The question addressed is at which biaxial strain in the (001) plane the band gap of ZrHf2Si4SnO16 (Immm) reaches 2.30 eV, within 0.01 eV. This is answered by PBE calculations in the unnamed code. The choice of setting is confined to -3.6, -2.4, -1.2 and 0 %, as runs cannot be performed anywhere else.

A first run was made at 0 %, giving 2.14 eV. The first run used an extreme setting and gave too low a value. The search can therefore proceed in one direction only, and -1.2 % is selected next. The result is 2.21 eV.

A straight line through the last two runs reaches the target at about -2.7 %. The nearest available setting, -2.4 %, was run next and gave 2.30 eV. The tolerance is met, so the search is ended here.